The goal is a minimum direct gap of 4.619 eV, within 0.200 eV. There are 12 crystals of space group R-3m to choose from, and each is calculated with HSEsol in VASP only when needed. The crystal structures were relaxed beforehand with r2SCAN, a different method from the one used for these values.

Known in advance is the mean atomic mass of each candidate, as listed here:

| candidate | mean atomic mass (u) |
|---|---|
| Mg4Zn3O7 | 29 |
| Pb2TeS | 144 |
| MgCN2 | 16 |
| Zn2AlIn3O8 | 45 |
| Sc3Zn2AlO8 | 30 |
| GaCuO2 | 41 |
| Zn2AlGa3O8 | 35 |
| CuBiSe2 | 108 |
| Mg6Sb3As | 59 |
| K3Cu3As2 | 57 |
| MgCdSe2 | 74 |
| CaCN2 | 20 |

Earlier results for crystals of space group R-3m show that those with a higher mean atomic mass mostly have a smaller minimum direct gap, and this guides the choice.

Starting with Pb2TeS, the result is 0.964 eV. Too low. A lower mean atomic mass is needed, so MgCdSe2 (74 u) is next, giving 1.608 eV. Since the result is too low, we pick a crystal with a lower mean atomic mass, namely MgCN2 (16 u), and get 5.753 eV. The last two results, joined by a straight line, point to a mean atomic mass of about 32 u. Of those left, Sc3Zn2AlO8 with 30 u is nearest. It yields 4.931 eV. From a linear estimate based on the last two results, the target lies near a mean atomic mass of 35 u. We take Zn2AlGa3O8 (35 u) and get 4.743 eV. That is close enough to 4.619 eV: Zn2AlGa3O8 gives 4.743 eV, and five runs were needed.